Searching crystals that contain sodium for a wanted band gap

I want to find which of 11 crystals that contain sodium has a band gap of 1.46 eV, within 0.10 eV. I calculate the band gap one candidate at a time with WC in GPAW. The geometries come from an earlier relaxation with PBEsol. The mean atomic mass is already known for every candidate and is listed below.

\begin{tabular}{lrr}
\hline
candidate & structure & mean atomic mass (u) \\
\hline
NaBiS2 & R-3m & 74 \\
Na3Bi & P6\_3/mmc & 69 \\
NaCdHBr2 & Pmmm & 59 \\
NaZnHBr2 & Pmmm & 50 \\
NaTaO3 & Cmcm & 50 \\
NaAg2 & cubic Laves & 80 \\
NaLaZr2O6 & Cm & 44 \\
NaLiFe2As2 & P4mm & 49 \\
NaScPd6O8 & Pm-3 & 52 \\
NaNO2 & Imm2 & 17 \\
NaInO & P4/mmm & 51 \\
\hline
\end{tabular}

In earlier results for crystals that contain sodium, the mean atomic mass and the band gap mostly move in opposite directions, with a higher mean atomic mass usually meaning a smaller band gap. This guides my choice.

My first calculation is for NaTaO3. The result is 2.39 eV. Too high, so I move to a higher mean atomic mass and pick Na3Bi (69 u). The result is 0.00 eV. Going by a straight line through the last two results, the target lies near a mean atomic mass of 57 u. The closest remaining candidate is NaCdHBr2, at 59 u, which gives 1.45 eV. This crystal meets the target within the tolerance, and I stopped after three runs.